# Finding a target ionisation energy among films that contain potassium

This memo tracks a search through 12 films that contain potassium for an ionisation energy of 3.81 eV, within 0.20 eV. Each candidate is run separately with HSE06@PBE in GPAW. The geometries were taken as relaxed with PBEsol, a different method from the one used for these results. The band gap for each candidate is already known from earlier calculations:

| candidate | crystal structure | film | band gap (eV) |
|---|---|---|---|
| KNaSe(110) | half-Heusler | 12.9 Å | 2.666 |
| K4ZnP2(11-20) | R-3m | 11.2 Å | 1.223 |
| KTlCl2(10-10) | P-3m1 | 15.0 Å | 4.612 |
| KInS2(110) | I-42d | 10.1 Å | 3.222 |
| K2Tl3I5(110) | – | 15 Å, K at the surface | 2.399 |
| KCSN(010) | Pbcm | 9.9 Å | 5.338 |
| KNa2SbS4(001) | I-42m | 11.7 Å | 3.324 |
| KLaHf2O6(100) | I-42m | 11.4 Å | 5.539 |
| KTlBr2(11-20) | P-3m1 | 9.0 Å | 4.056 |
| K2Be2AsP(11-20) | P-6m2 | 3.8 Å | 2.216 |
| K4HgP2(11-20) | R-3m | 11.2 Å | 1.223 |
| K3Sb(110) | Fm-3m | 11.9 Å | 0.866 |

For films that contain potassium, earlier results point to a trend: the band gap and the ionisation energy mostly rise together. So a larger band gap suggests a higher ionisation energy, and we pick accordingly. For the first candidate, K3Sb(110), the ionisation energy is 2.94 eV. Since the value is too low, we try K2Be2AsP(11-20), which has a larger band gap of 2.216 eV. Result: 3.86 eV. That matches the target of 3.81 eV, and the search ends with this crystal.